Which share of In replaced by Ga gives AlIn3O6 (R3) the wanted Debye temperature

Question: which share of In replaced by Ga brings the Debye temperature of AlIn3O6 (R3) to 547 K, within 6 K? Method: MACE-MPA-0 in MACE 0.3.16. Runs are available only at 0, 33.3, 66.7 and 100 %.

First run: 533 K at 33.3 %. The value is below the target. A second run at 100 % is needed to find the direction. It gives 654 K. One result at 33.3 % and one at 100 % lie on either side of the target. The next run is at 66.7 %, in between. It gives 565 K. The search ends without a match. The target of 547 K falls between the results for the neighbouring settings 33.3 % and 66.7 %. Neither result is within the tolerance. The best is 33.3 %, with 533 K. A straight line between them would reach the target at about 48 %.